Target: a volume per atom of 11.6 Å³, with a tolerance of 0.6 Å³. Candidates: 10 crystals of space group P-43m that contain sulfur. Each is calculated in turn with PBE in VASP. The mean atomic mass of each candidate is already known and listed below:

| candidate | mean atomic mass (u) |
|---|---|
| Ge3PS4 | 47.14 |
| Zr3SN4 | 45.22 |
| Be4Te3S | 56.36 |
| Cd4Se3S | 89.83 |
| Be3NiS4 | 26.75 |
| Zn3CuS4 | 48.49 |
| Be4S | 13.62 |
| CdHg3S4 | 105.30 |
| Zn3S4 | 46.34 |
| InCdS3O4 | 43.05 |

Earlier results for crystals of space group P-43m that contain sulfur show that those with a higher mean atomic mass mostly have a larger volume per atom. We use this to guide the choice.

For Zn3CuS4, the first crystal calculated, the volume per atom is 19.6 Å³. The value is above the target. A lower mean atomic mass is therefore sought, and Be4S (13.62 u) is calculated next, giving 11.6 Å³. At 11.6 Å³, the result for Be4S meets the target of 11.6 Å³. In total we needed two runs.